Thickness of a film with (110) faces as a handle on the mean nearest-neighbour distance of GaP (zinc blende)

Which thickness of a film with (110) faces gives GaP (zinc blende) a mean nearest-neighbour distance of 2.334 Å, within 0.001 Å? Calculations with MACE-MPA-0+D3(BJ) in MACE will tell us. Before guessing, remember that the setting can only be 5.8, 7.7, 9.6 and 11.5 Å, because those are the runs we are able to do.

Our first run is at 9.6 Å, and it returns 2.337 Å. Higher than we want. A single run can't show the direction, so we take 11.5 Å next and get 2.339 Å. Since that was the wrong way, the next setting is 7.7 Å, on the other side, with 2.334 Å. Close enough to 2.334 Å, and the search ends after three runs.

To keep track, the table below lists every run in the order we made them.

```
thickness (Å)  mean nearest-neighbour distance (Å)
9.6                                          2.337
11.5                                         2.339
7.7                                          2.334
```